Searching crystals of space group P-3m1 for a chosen net spin moment per atom

Which of 12 crystals of space group P-3m1 gives a net spin moment per atom of 0.484 μB? We accept results within 0.040 μB. Calculations use LDA in SIESTA, one candidate at a time. The crystal structures were relaxed beforehand with PBEsol. Earlier calculations cover the density of states near the Fermi level of each candidate. The values are collected in this table.

```
candidate	DOS within 0.2 eV of the Fermi level (states/eV per atom)
Ba2TiMoS6	0.458
CaMn2Sb2	1.147
MnPdTe2	0.548
Co2Ir	1.004
Ba2TiMnSe6	0.345
CrFeTe2	0.530
MnFe3Co2	1.143
NiPd	1.985
Na2MnN2	0.410
Mg2CuO3	0.654
TiNb2O6	0.713
Ti2CrN3	0.508
```

Earlier results for crystals of space group P-3m1 show a trend. Those with a higher density of states near the Fermi level mostly have a larger net spin moment per atom. We use this to guide the choice. For CaMn2Sb2, the first candidate, we get 1.177 μB. The result is above the target. The next candidate should have a lower density of states near the Fermi level. We take MnPdTe2, whose density of states near the Fermi level is 0.548 states/eV per atom, and get 0.862 μB. Too high. We move to a lower density of states near the Fermi level and try Ba2TiMnSe6 (0.345 states/eV per atom). The result is 0.276 μB. The last two results suggest, by a straight line, a density of states near the Fermi level of about 0.417 states/eV per atom. Among those left, Na2MnN2 is nearest with 0.410 states/eV per atom. It yields 0.477 μB. This crystal meets the target of 0.484 μB within the tolerance. We stop here, after four runs.